Calculations with PBEsol in VASP were run to find the biaxial strain in the (001) plane that brings the mean nearest-neighbour distance of NbCu3S4 (P-43m) to 2.320 Å, within 0.001 Å. Runs are restricted to -1.2, 0, +1.2 and +2.4 %, and no intermediate settings can be computed.

The search begins at 0 %, which gives 2.316 Å. Because stretching a crystal usually moves its atoms apart, a value that is too low calls for a move toward +2.4 %. The run there gives 2.324 Å.

According to a straight line through the last two runs, about +1.2 % should meet the target. The run at +1.2 %, the closest setting, gives 2.320 Å. This lies within the tolerance, and the search ends here.